Finding the pressure that gives N (Pa-3) a chosen volume per atom

The task here is to find the pressure that brings the volume per atom of N (Pa-3) to 17.3 Å³, with a tolerance of 0.3 Å³. The answer comes from calculations with rev-vdW-DF2 using CP2K. Calculations are available only at the following settings: 0, 1.5, 3 and 4.5 GPa.

At 0 GPa, the first calculation gives 21.4 Å³. The value so far is too high. Since pressure lowers the volume per atom, the next setting should lie on the side this indicates, so we try 1.5 GPa. It gives 17.1 Å³.

With this, the target of 17.3 Å³ is met within the tolerance, and the search is complete. For exactly 17.3 Å³, interpolation between the runs gives about 1.43 GPa.